Runs with MACE-MPA-0+D3(BJ) in MACE are used to find the biaxial strain in the (10-10) plane at which ScGa2InO6 (P-3m1) reaches a volume per atom of 11.353 Å³. A deviation of up to 0.020 Å³ is accepted. Calculations are available only at -3, -2, -1 and 0 %.

A first calculation at -3 % yields 11.137 Å³. A result that is too low calls for a change of setting. The change is chosen because stretching a crystal usually gives it more volume. -2 % is taken next. It yields 11.250 Å³.

A linear estimate from the last two runs puts the target near -1.1 %. The closest setting that can be used is -1 %. The run there gives 11.362 Å³. The tolerance is met. The search took three runs in total.

All runs are collected in the following table. They appear in the order in which they were carried out.

| strain (%) | volume per atom (Å³) |
|---|---|
| -3 | 11.137 |
| -2 | 11.250 |
| -1 | 11.362 |